Here we search among 12 crystals of space group P3m1 for one with a shear modulus of 32.39 GPa, within 1.00 GPa. Each candidate is calculated in turn with EAM in LAMMPS 22 Jul 2025.

Before starting, we gather the mean nearest-neighbour distances of the candidates from earlier calculations, as shown in the table below.

```
candidate   mean nearest-neighbour distance (Å)
Co5Ni4Ag                                 2.5001
CoCu3Pt2                                 2.5495
Ti2TaCo8Mo                               2.5104
Co5CuAg2                                 2.5504
AlCu7Ag8                                 2.7084
Co5Ni2Pt3                                2.5188
Co5Ni4Pt                                 2.4903
Co3Ni4Cu                                 2.4979
CoNi2Cu                                  2.5015
CoNi2Pd                                  2.5163
CuAgPt                                   2.6551
Co9Cu5                                   2.5084
```

Previous results for crystals of space group P3m1 point to a simple trend, in which those with a larger mean nearest-neighbour distance mostly have a lower shear modulus. The choice of candidates follows this trend.

The first candidate is Co3Ni4Cu, and its shear modulus comes out as 69.58 GPa.

The value is too high. AlCu7Ag8 has a larger mean nearest-neighbour distance, namely 2.7084 Å, so it comes next, giving 32.15 GPa.

With this result inside the tolerance, the search has found its crystal after two runs.